The aim is to find, among 9 crystals that contain iodine, one with a minimum direct gap of 2.66 eV (tolerance 0.10 eV). Each candidate is calculated in turn with B3PW91 in PySCF. Relaxation of the structures was done earlier with PBEsol.

Candidates and their mean atomic mass, known beforehand:

```
candidate	mean atomic mass (u)
KI (rock salt)	83.00
TlI (CsCl type)	165.64
CsRbIBr (P4/mmm)	106.30
CsSrI3 (cubic perovskite)	120.25
CsPbI3 (cubic perovskite)	144.16
CsRbI2 (P-3m1)	118.04
Pb2SbI (P3m1)	165.76
Ba2SbI (P3m1)	130.83
CsBaI3 (cubic perovskite)	130.19
```

For crystals that contain iodine, earlier results mostly pair a higher mean atomic mass with a smaller minimum direct gap, and this guides the search.

1. We start with Pb2SbI, which gives 1.13 eV.
2. Below the target, hence CsPbI3 next, whose mean atomic mass of 144.16 u is lower. Result: 1.90 eV.
3. From a straight line through the last two points, the mean atomic mass should be near 122.84 u. We choose CsSrI3, with 120.25 u, and obtain 5.19 eV.
4. A straight line through the last two results puts the target at a mean atomic mass of about 138.64 u. Closest among those left is Ba2SbI (130.83 u), which gives 2.62 eV.

The target, 2.66 eV, is met within tolerance, so the search ends with this crystal after four runs.